How we picked a crystal by its substitution energy from lead-doped crystals that contain phosphorus

Here the task was to find, among 10 lead-doped crystals that contain phosphorus, a crystal with a substitution energy of 2.08 eV (tolerance 0.10 eV). We worked through them one by one with SevenNet-0 calculations in SevenNet.

Here is the change in volume per atom for each candidate, as known from earlier calculations.

| candidate | crystal structure | defect | change in volume (%) |
|---|---|---|---|
| AlInP2 | R3m | Pb-doped, cell of 28 atoms | 1.7 |
| MgPt5P | P4/mmm | Pb-doped, cell of 28 atoms | 2.2 |
| AlIn5As2P4 | Cm | Pb-doped, cell of 36 atoms | 1.3 |
| Al3Ga2AsP4 | R3m | Pb-doped, cell of 30 atoms | 3.2 |
| K2NaInP2 | C2/c | Pb-doped, cell of 24 atoms | 1.2 |
| AlP | wurtzite | Pb-doped, cell of 36 atoms | 2.5 |
| Al2GaP3 | P3m1 | Pb-doped, cell of 24 atoms | 3.8 |
| TaNbWP3 | P3m1 | Pb-doped, cell of 24 atoms | 3.4 |
| GaInSbP | P3m1 | Pb-doped, cell of 36 atoms | 0.7 |
| Sc2PCl3 | P4/mmm | Pb-doped, cell of 24 atoms | 4.5 |

Earlier results for lead-doped crystals that contain phosphorus showed that those with a larger change in volume per atom mostly had a higher substitution energy. We used that to guide the choice.

1. Our first calculation was for Pb-doped TaNbWP3 and gave a substitution energy of 3.52 eV.
2. The value was too high. Next came Pb-doped MgPt5P, a crystal with a smaller change in volume per atom (2.2 %), and it gave 2.10 eV.

So this was the crystal we had been looking for.